Which of the 17 crystals of space group I-42m has a minimum direct gap of 3.8 eV, within 0.1 eV, is found by calculating candidates in turn with r2SCAN in the unnamed code. The table gives the volume per atom of the candidates, taken from earlier calculations.

| candidate | volume per atom (Å³) |
|---|---|
| ZnGa2GeN4 | 11.3 |
| Rb3NbO8 | 16.7 |
| Mg2GaAgS4 | 22.1 |
| MgBe3O4 | 7.9 |
| CaZr2PbO6 | 13.6 |
| Li2HgSiSe4 | 24.0 |
| Al4SbAsP2 | 23.1 |
| SrAl2SnO6 | 10.3 |
| ZrHf2SnSe8 | 24.2 |
| Cs3NbO8 | 19.1 |
| Si3Ge4Sn | 22.9 |
| Mg2GaAgTe4 | 32.3 |
| GaCd2AgSe4 | 26.8 |
| Mg2GaAgSe4 | 25.6 |
| HfZnCu2Se4 | 22.9 |
| KGe2BiO6 | 10.9 |
| Al4CN2O | 10.8 |

For crystals of space group I-42m, earlier results indicate that the minimum direct gap is mostly smaller where the volume per atom is larger. The choice of candidates follows this trend.

We start with Si3Ge4Sn. The result is 0.8 eV. Since the value is below the target, we move to a smaller volume per atom and take MgBe3O4, whose volume per atom is 7.9 Å³. The result is 6.7 eV. Fitting a straight line to the last two results gives a volume per atom of roughly 15.3 Å³. Of those left, Rb3NbO8 (16.7 Å³) is nearest, and its value is 3.5 eV. Linear estimate: volume per atom about 15.9 Å³. Nearest remaining candidate: CaZr2PbO6, 13.6 Å³. Result: 3.8 eV. The result is within the tolerance, so this is the crystal that was looked for.